## Finding a target maximum zone-centre phonon frequency without LO shift among crystals of two elements

Among 14 crystals of two elements, we look for a maximum zone-centre phonon frequency without LO shift of 255.7 cm⁻¹, to within 8.0 cm⁻¹, running MACE-MPA-0 in MACE for one candidate after another.

From earlier calculations, each candidate has a known mean nearest-neighbour distance:

| candidate | mean nearest-neighbour distance (Å) |
|---|---|
| SrCd (CsCl type) | 3.5329 |
| NiW2 (fluorite) | 2.4863 |
| AlFe3 (Fm-3m) | 2.5025 |
| FeAu3 (C2/m) | 2.7802 |
| Al2Co (CdI2 type) | 2.4354 |
| Ca3Cd8 (Im-3m) | 3.0876 |
| ScTe (NiAs type) | 2.9484 |
| Li3As (P6_3/mmc) | 2.5561 |
| Cr3W4 (C2/m) | 2.6100 |
| PtRu7 (P-6m2) | 2.6505 |
| GaRu3 (P6_3/mmc) | 2.6586 |
| ZrCo (CsCl type) | 2.7657 |
| NiRh2 (I4/mmm) | 2.6085 |
| V7Co (I4/mmm) | 2.5483 |

The choice is guided by earlier results for crystals of two elements: where the mean nearest-neighbour distance is larger, the maximum zone-centre phonon frequency without LO shift is mostly lower.

Starting with Al2Co gives 300.1 cm⁻¹. Since the result exceeds the target, NiRh2 follows, with a larger mean nearest-neighbour distance of 2.6085 Å, and yields 226.0 cm⁻¹. Drawing a straight line through the last two points suggests a mean nearest-neighbour distance of roughly 2.5391 Å, so V7Co (2.5483 Å) is next. It gives 257.6 cm⁻¹. With a result matching 255.7 cm⁻¹, this crystal is the one looked for. It took three runs.